Reaching a wanted volume per atom in SiGe3O8 (P2): a scan of the strain along [100] under uniaxial stress

Calculations with CHGNet 0.3.0 in the chgnet package are used to find the strain along [100] under uniaxial stress at which SiGe3O8 (P2) has a volume per atom of 9.21 Å³, to within 0.01 Å³. At settings other than 0, +1.5, +3 and +4.5 %, no runs could be done.

The search begins at 0 %, and the result there is 9.10 Å³. Up to this point the value was too low. It is known that stretching a crystal usually gives it more volume, so the search moved to +1.5 % and obtained 9.15 Å³. From a straight line through the last two runs, the target should be reached near +3.3 %. The run at +3 %, the nearest available setting, gives 9.21 Å³. This is within the tolerance, so the search ended after three runs.